The question is at what pressure the minimum direct gap of K2BaGeO4 (I-4) reaches 7.00 eV, to within 0.01 eV. It is answered by calculations with GLLB-SC in GPAW 26.7.0. These runs used structures relaxed previously with PBEsol. Runs can only be done at 0, 3, 6 and 12 GPa. Nothing in between is available.

Starting at 0 GPa, the result is 6.75 eV. Value too low on the first run, at the limit of the range. With only one side left to try, 3 GPa is the obvious next step. It returns 6.84 eV. By a linear estimate the target sits at about 8.3 GPa, so the next run is at the nearest available setting, 6 GPa. Result: 6.93 eV. The last step went the right way but not far enough, so the next run is at 12 GPa, further on. It gives 7.00 eV. Inside the tolerance, so no further runs are needed. Four runs in all.

Full list of runs, earliest at the top:

<table>
<tr><th>pressure (GPa)</th><th>minimum direct gap (eV)</th></tr>
<tr><td>0</td><td>6.75</td></tr>
<tr><td>3</td><td>6.84</td></tr>
<tr><td>6</td><td>6.93</td></tr>
<tr><td>12</td><td>7.00</td></tr>
</table>